At what pressure does PbSb2As2O9 (I4/mmm) reach a density of 7.31 g/cm³, to within 0.08 g/cm³? Calculations with PBE in VASP 6.6.1 answer this. We can run calculations at 0, 2.5, 5 and 10 GPa and at no other settings.

The first run, at 0 GPa, gives 5.74 g/cm³.

The value so far is too low. Since pressure raises the density, the next run moves to 2.5 GPa, which gives 5.88 g/cm³.

Right direction, not far enough: the next run goes on to 5 GPa and gives 6.05 g/cm³.

That was a move in the right direction, though not far enough, so we go on to 10 GPa, which gives 7.35 g/cm³.

That is within the tolerance, and the search is complete.

An interpolation between the runs puts exactly 7.31 g/cm³ at roughly 9.85 GPa.

The runs mentioned on this page are tabulated below in the sequence they were done.

| pressure (GPa) | density (g/cm³) |
|---|---|
| 0 | 5.74 |
| 2.5 | 5.88 |
| 5 | 6.05 |
| 10 | 7.35 |